Crystals of space group P2/m: picking a crystal by its degree of spin polarisation near the Fermi level

Find one of 10 crystals of space group P2/m whose degree of spin polarisation near the Fermi level is 47 %, within 2 %. You compute the candidates one after another using LDA in SIESTA 5.4.2. The crystal structures were relaxed with PBEsol before these calculations.

The table below lists the mean atomic mass of every candidate, which is already known.

```
candidate   mean atomic mass (u)
Fe3CoNiPt3                 108.8
MnCoAs4                     68.9
Mn3Ni2Pd                    64.8
MnFeNi3Pd3                  75.8
MnFeCo3Pd3                  75.9
MnFePd3Pt3                 126.9
CoRh                        80.9
MnGaSe2Br                   72.5
Co5Ni                       58.9
CoNiPd2O4                   49.3
```

For crystals of space group P2/m, previous calculations show that mean atomic mass and degree of spin polarisation near the Fermi level mostly move in opposite directions. A higher mean atomic mass thus points to a lower degree of spin polarisation near the Fermi level, and we choose accordingly. First you compute MnCoAs4 and get 54 %. The value is too high. Next is MnFeCo3Pd3, whose mean atomic mass of 75.9 u is higher, and the result is 46 %. The value is close enough to 47 %, so this crystal is the answer.